Finding the biaxial strain in the plane normal to [111] that gives GaP (zinc blende) a desired pressure

The question here is at which biaxial strain in the plane normal to [111] the pressure of GaP (zinc blende) reaches −1.43 GPa, within 0.10 GPa. Calculations with LDA in the unnamed code are used to answer it. Calculations are available only at the following settings: -2.08, -1.25, -0.83, -0.42, +0.42, +0.83, +1.25, +1.67, +2.08 and +2.5 %.

The search opens with a run at −2.08 %, which gives 3.10 GPa. The value so far is too high. Since stretching a crystal lowers the pressure in it, the next setting to try is +0.83 %, which gives −1.12 GPa. Since the last step helped but fell short, we take a further step to +1.67 %, which gives −2.17 GPa. A linear estimate from the last two points puts the target near +1.08 %, so we run at +1.25 %, the closest setting, and obtain −1.65 GPa. The search ends without a match. The target of −1.43 GPa lies between the results for +0.83 % and +1.25 %, two neighbouring settings, yet neither is close enough. Of the two, +1.25 % comes nearest, with −1.65 GPa. Interpolating linearly between them places the target at roughly +1.08 %.

The following table gathers the runs described in this section, arranged in the order in which they were performed.

| strain (%) | pressure (GPa) |
|---|---|
| −2.08 | 3.10 |
| 0.83 | −1.12 |
| 1.67 | −2.17 |
| 1.25 | −1.65 |